**Screening crystals of space group R-3m that contain nitrogen by formation energy**

We search 9 crystals of space group R-3m that contain nitrogen for a formation energy of -0.71 eV/atom, with a tolerance of 0.09 eV/atom, calculating one candidate at a time with PET-OMat-S in UPET. Earlier calculations give the mean nearest-neighbour distance of each candidate, as listed in the table below.

| candidate | mean nearest-neighbour distance (Å) |
|---|---|
| SiC5N8 | 1.4514 |
| MgSnN2 | 2.2477 |
| NaN3 | 1.5246 |
| Ti3Nb2N5 | 2.1443 |
| CdCN2 | 1.5290 |
| YGaN2 | 2.2761 |
| CdGeN2 | 1.8850 |
| CdSiN2 | 1.8117 |
| Y2Sc5N7 | 2.3091 |

For crystals of space group R-3m that contain nitrogen, previous calculations suggest that as the mean nearest-neighbour distance rises, the formation energy tends to fall. We choose the next candidate on that basis. First, SiC5N8 is calculated, giving a formation energy of 0.95 eV/atom. The result is above the target, so we move to a crystal with a larger mean nearest-neighbour distance. We choose Ti3Nb2N5 (2.1443 Å), which gives -1.44 eV/atom. The last two results, joined by a straight line, point to a mean nearest-neighbour distance near 1.9327 Å. We therefore try CdGeN2 (1.8850 Å), the nearest remaining candidate, and obtain 0.69 eV/atom. Over three runs, no crystal matched. Taking the results and the search rule together, the mean nearest-neighbour distance of the crystal sought ought to lie between 1.8850 Å and 2.1443 Å. No candidate left untried has a value in that range, so the search ends here. The best result was -1.44 eV/atom, for Ti3Nb2N5.